## Hunting for a particular minimum direct gap among crystals of four elements

Which of 10 crystals of four elements has a minimum direct gap of 2.324 eV, to within 0.100 eV? To find out, the minimum direct gap is calculated for one candidate at a time with r2SCAN in the unnamed code.

Previous calculations supply the volume per atom of all the candidates, gathered in the table below.

```
candidate           volume per atom (Å³)
ScAl2BiO6 (R32)                   10.140
Cs2RbGe3I9 (P-3m1)                41.721
Li2HfWO6 (P4/m)                   11.528
CaAlGaSe4 (I-4)                   26.886
GaInCdO4 (Imma)                   12.602
Mg2HfGeO6 (R3)                    10.517
Al2In2BiP3 (Amm2)                 25.642
Cd5TeSe3S (Imm2)                  29.310
Sc3GaInN5 (Imm2)                  11.267
TaAg2AsO6 (R-3)                   10.946
```

For crystals of four elements, past results indicate that the volume per atom and the minimum direct gap tend to move in opposite directions. A larger volume per atom therefore points to a smaller minimum direct gap, which informs the next choice.

We start with Mg2HfGeO6, which gives 4.834 eV. Too high, so we turn to a larger volume per atom, choosing Cd5TeSe3S (29.310 Å³), which gives 0.912 eV. A linear estimate from the two latest results places the target at about 22.544 Å³ in volume per atom. Al2In2BiP3, at 25.642 Å³, is the closest remaining candidate, giving 0.439 eV. The result for Al2In2BiP3 moved away from the target, against the rule of thumb, so the volume per atom is not all that counts. The search goes on. To bring the value up, the next choice has a smaller volume per atom: TaAg2AsO6, at 10.946 Å³, giving 2.272 eV. This is the crystal being sought, so the search ends here.